The question was at which pressure the Fermi velocity of AlIr (CsCl type) reaches 5.129 ×10⁵ m/s, to within 0.030 ×10⁵ m/s. I've tried to answer it with r2SCAN calculations in GPAW. The calculations can only be run at 0, 4, 8, 12 and 16 GPa.

To begin with I did a run at 4 GPa and got 4.797 ×10⁵ m/s. Too low, then, though from one point there's no telling which way to go. I therefore did a second run at 8 GPa, which came out at 4.960 ×10⁵ m/s. A straight line through the last two runs reaches the target at about 12.1 GPa. The nearest available setting is 12 GPa, which gave 5.114 ×10⁵ m/s. That falls within the tolerance, so no further runs were needed.